Among 8 crystals that contain germanium, I looked for one with a transverse speed of sound of 4.014 km/s, within 0.080 km/s. I calculated the transverse speed of sound with PBEsol in the unnamed plane-wave code, one candidate at a time. Each candidate is listed below with its mean atomic mass, known in advance.

| candidate | mean atomic mass (u) |
|---|---|
| GeSn2Se4 (C2/m) | 89.42 |
| VMoGe4 (Cmme) | 72.90 |
| Zr4Si7Ge (Cm) | 52.84 |
| PdPtGe (I-4m2) | 124.71 |
| LaCdGe (P6_3mc) | 107.98 |
| TiMoGe (P-62m) | 72.15 |
| Sc2FeGe2Sn4 (I4/mmm) | 85.10 |
| Zr4SiGe7 (Cm) | 75.12 |

For crystals that contain germanium, the earlier data suggest a pattern: the mean atomic mass and the transverse speed of sound mostly move in opposite directions. So when I needed a lower transverse speed of sound, I looked at candidates with a higher mean atomic mass.

I started with Sc2FeGe2Sn4, whose transverse speed of sound came out as 2.131 km/s.

Too low. I picked Zr4Si7Ge next, with a lower mean atomic mass of 52.84 u, and obtained 4.317 km/s.

The value lies above the target, so I went on to TiMoGe, whose mean atomic mass is higher (72.15 u). It gave 2.919 km/s.

The search ended with no crystal found. From the rule I followed and the values collected so far, I expected the mean atomic mass of the wanted crystal to fall between 52.84 u and 72.15 u. No candidate left untried has a mean atomic mass in that interval. Of the crystals I did compute, Zr4Si7Ge came closest, with 4.317 km/s.